Using the unnamed code with PBEsol, we search for the share of N replaced by C at which the density of TaVN2 (Pmm2) comes to 10.8 g/cm³ within 0.1 g/cm³. Runs can be carried out at 0, 25, 50 and 75 % but not in between or beyond these settings.

The first run, at 25 %, gives 11.1 g/cm³.

This is too high, and a single run does not show which way to go, so a second run follows at 50 %. It gives 10.8 g/cm³. With the result inside the tolerance around the target of 10.8 g/cm³, the search is complete.